### Tuning the mean nearest-neighbour distance of Hf2InC (P6_3/mmc) by strain along [1-100] under uniaxial stress

Objective: find the strain along [1-100] under uniaxial stress at which the mean nearest-neighbour distance of Hf2InC (P6_3/mmc) reaches 2.438 Å within 0.001 Å. Each run is a PBEsol calculation in VASP. Runs are available only at the following settings: -3, -2, -1 and 0 %.

Run 1, at −2 %: 2.447 Å.
As stretching a crystal usually moves its atoms apart, a value that is too high indicates on which side to continue. The next run uses −3 % and yields 2.438 Å.
At −3 %, with 2.438 Å, the condition is fulfilled, and the search ends after two runs.